Search of crystals that contain phosphorus for a wanted formation energy

Among 13 crystals that contain phosphorus, one with a formation energy of -1.01 eV/atom, within 0.04 eV/atom, was to be found. Candidates were calculated one at a time with LDA in SIESTA 5.4.2.

Listed below is the volume per atom of each candidate, taken from earlier calculations.

| candidate | structure | volume per atom (Å³) |
|---|---|---|
| AlIn4P5 | R3m | 24.081 |
| ZnPbAsP | I2_12_12_1 | 24.683 |
| Zn2PI | P3m1 | 24.203 |
| Al2Ga2PN3 | Cm | 12.729 |
| Zn2PF | P-6m2 | 15.967 |
| TlP | CsCl type | 21.373 |
| In5Sb3P2 | Imm2 | 30.070 |
| CaLiAlP2 | Pmmm | 22.630 |
| CsCd4P3 | R-3m | 24.061 |
| AlIn2AsP2 | Cm | 24.123 |
| In5AsP4 | R3m | 25.547 |
| Sc2ZrRu3P3 | Amm2 | 14.509 |
| CdSnAsP | I2_12_12_1 | 26.059 |

For crystals that contain phosphorus, a larger volume per atom has been found in earlier results to go mostly with a higher formation energy. The choice was guided by this.

The first candidate taken was CsCd4P3, and its formation energy came out as -0.20 eV/atom.

The result exceeded the target, and Zn2PF, whose volume per atom was 15.967 Å³, was chosen for its smaller volume per atom. It gave -0.88 eV/atom.

From a straight line through the last two results, a volume per atom of about 14.420 Å³ would be needed. Sc2ZrRu3P3, with 14.509 Å³, is the closest of those left and gave -1.28 eV/atom.

No crystal meeting the criteria was identified in three runs. A volume per atom in the range 14.509 Å³ to 15.967 Å³ is indicated by the results and by the rule used for the search, but no candidate that has not yet been tried lies in that range. The best result, -0.88 eV/atom, was obtained for Zn2PF.